**Candidates among crystals with the Heusler structure that contain nickel for a specified elastic constant C12**

This brief looks among 10 crystals with the Heusler structure that contain nickel for one with an elastic constant C12 of 162 GPa, with a tolerance of 2 GPa. Runs use r2SCAN in VASP 6.6.1, one candidate at a time.

For each candidate, the mean nearest-neighbour distance is already known from earlier calculations:

| candidate | mean nearest-neighbour distance (Å) |
|---|---|
| MnNi2Sb | 2.61 |
| MgNi2Sb | 2.65 |
| MnNi2Si | 2.45 |
| FeNi2Sb | 2.59 |
| Al2NiRu | 2.53 |
| MgNi2Sn | 2.65 |
| AlGaNi2 | 2.48 |
| MgGaNi2 | 2.53 |
| Ni2AgGe | 2.56 |
| TiAlNi2 | 2.53 |

Among crystals with the Heusler structure that contain nickel, a larger mean nearest-neighbour distance has mostly gone with a lower elastic constant C12 in earlier results. This guides which candidate I try next.

First, MgNi2Sb: 114 GPa.

Since the value falls short, I move to a smaller mean nearest-neighbour distance and choose Al2NiRu (2.53 Å). The result is 154 GPa.

That is too low, so I turn to a crystal with a smaller mean nearest-neighbour distance: AlGaNi2, at 2.48 Å. It gives 161 GPa.

This crystal meets the target, which ends the search after three runs.